Among 15 crystals of space group Imm2, one with a maximum zone-centre phonon frequency without LO shift of 156.1 cm⁻¹, within 20.0 cm⁻¹, is sought. Calculations use r2SCAN in the unnamed plane-wave code, one candidate per run.

For each candidate, volume per atom is already available from earlier calculations:

| candidate | volume per atom (Å³) |
|---|---|
| Cd2HgTe3 | 35.332 |
| Ga2In3N5 | 13.779 |
| Ga2In3As5 | 26.084 |
| MgCdHg3Te5 | 35.105 |
| VWN2 | 9.365 |
| Ga2InAs3 | 24.537 |
| TaNbN2 | 10.826 |
| Ga2InSbAs2 | 26.523 |
| ZnCdHgSe3 | 26.890 |
| ZnCdHgTe3 | 32.981 |
| GaIn4Bi2P3 | 29.172 |
| Ga3Sb2P | 25.672 |
| In5Sb2As3 | 31.056 |
| Cd3TeSeS | 29.613 |
| In5AsP4 | 26.281 |

For crystals of space group Imm2, earlier results show that those with a larger volume per atom mostly have a lower maximum zone-centre phonon frequency without LO shift. The next candidate is chosen on this basis.

First run: MgCdHg3Te5, giving 260.8 cm⁻¹.

The last value is too high. Moving to a larger volume per atom, the next candidate is Cd2HgTe3, with 35.332 Å³. It gives 149.5 cm⁻¹.

This is the crystal sought, and the search ends.